# Searching crystals of space group Pm for a wanted effective electron mass

Which of these 11 crystals of space group Pm has an effective electron mass of 0.248 mₑ, within 0.040 mₑ? I calculated the effective electron mass one candidate at a time with PBEsol in VASP.

From earlier calculations, the band gap of each candidate is already known:

| candidate | band gap (eV) |
|---|---|
| Au2SeC2SN2 | 1.72 |
| AlGaIn2SeS3 | 1.14 |
| Rb2SeS2N2O3 | 1.04 |
| HfSn2N4 | 0.71 |
| NaLaZn2Cd2P4 | 0.71 |
| Cs2Mg2I3Br2Cl | 3.53 |
| YAl2GaO6 | 2.11 |
| ScGaIn2N4 | 0.97 |
| ZrHfGeSnO8 | 2.04 |
| BaCdC2S2N2Cl2 | 2.48 |
| Mg2Zn2Te3S | 0.52 |

Among crystals of space group Pm, a larger band gap has mostly gone with a larger effective electron mass in earlier results, so the search uses that as a guide.

Starting with YAl2GaO6, the calculated effective electron mass is 0.403 mₑ.

The result is above the target, so the next candidate should have a smaller band gap. Au2SeC2SN2 has 1.72 eV and comes out at 1.213 mₑ.

Against the rule of thumb, Au2SeC2SN2 moved away from the target. Band gap is a guide, not the whole story. With the result above the target, HfSn2N4 follows, having a band gap of 0.71 eV, which is smaller. Its result is 0.223 mₑ.

That matches the target of 0.248 mₑ, and the search is done after three runs.